A crystal with the wanted maximum atomic spin moment among crystals of space group R3m

The question was which of these 10 crystals of space group R3m has a maximum atomic spin moment of 1.23 μB, give or take 0.10 μB. I ran the candidates one by one with PBE in FLEUR.

These are the densities of states near the Fermi level from earlier calculations, one per candidate.

```
candidate   DOS within 0.2 eV of the Fermi level (states/eV per atom)
Mn2FeCuSb2                                                       0.43
HfTi2Cr2N5                                                       0.36
ZrTi2Cr2N5                                                       0.36
CoCuAg2                                                          0.71
RuBiO3                                                           0.52
Mn2CoCuSb2                                                       0.28
Mn2NiCuSb2                                                       0.34
CrTlS2                                                           0.39
Co2Cu2Ag                                                         0.92
AlCoAg                                                           0.67
```

Among crystals of space group R3m, a higher density of states near the Fermi level mostly goes with a smaller maximum atomic spin moment. That guides the choice here. I started with CrTlS2, which gave 2.77 μB. The result was above the target. So I went to a higher density of states near the Fermi level and chose AlCoAg (0.67 states/eV per atom). That gave 1.26 μB. That matches 1.23 μB within the tolerance. This is the one. It took two runs.